Using FLEUR with LDA, the minimum direct gap was computed candidate by candidate to find which of 10 crystals of space group R3m comes to 4.498 eV within 0.050 eV. For every crystal, the structure entering these calculations had first been relaxed with rVV10.

The mean atomic mass is already known for every candidate and is listed below.

| candidate | mean atomic mass (u) |
|---|---|
| MoSe2 | 85 |
| GeTe | 100 |
| WTe2 | 146 |
| SnPbTeSe | 133 |
| BN | 12 |
| WS2 | 83 |
| MoS2 | 53 |
| GeSnTeSe | 99 |
| SnBiSbS4 | 83 |
| WSe2 | 114 |

Among crystals of space group R3m, a higher mean atomic mass has mostly gone with a smaller minimum direct gap in earlier results, and the choice of candidates follows this trend.

The search opens with SnPbTeSe, whose minimum direct gap comes out at 0.200 eV. Below target. Next is BN, chosen for its lower mean atomic mass (12 u), with the result 4.508 eV. Hence this crystal is the one being looked for, and no further candidates need to be examined.